Calculations with PBE in the unnamed plane-wave code determine the biaxial strain in the (0001) plane that brings the mean nearest-neighbour distance of MnRuAs (P-62m) to 2.502 Å within 0.002 Å. Runs are possible only at -3, -2, -1 and 0 %.

Starting at 0 %, the result is 2.519 Å. The result is too high, and stretching a crystal usually moves its atoms apart. The search therefore continues with −2 %, giving 2.487 Å.

A straight line through the last two results points to about −1.1 %. The nearest setting, −1 %, gives 2.503 Å. That matches 2.502 Å within tolerance, and the search stops here, after three runs.